# Finding the biaxial strain in the (0001) plane that gives Pt2SnS6 (P-31m) the wanted mean nearest-neighbour distance

Here the target is a mean nearest-neighbour distance of 2.423 Å for Pt2SnS6 (P-31m), within 0.001 Å, and the quantity we vary is the biaxial strain in the (0001) plane. Calculations are done with SevenNet-l3i5+D3(BJ) in SevenNet. Keep in mind that calculations are available only at -2, -1, 0, +1 and +2 %, so the answer has to be one of these settings.

At 0 %, the first calculation yields 2.428 Å. So far the result is too high. Recall that stretching a crystal usually moves its atoms apart. Following that, we try -1 % next and obtain 2.423 Å. The target is met within the tolerance, and the search is complete.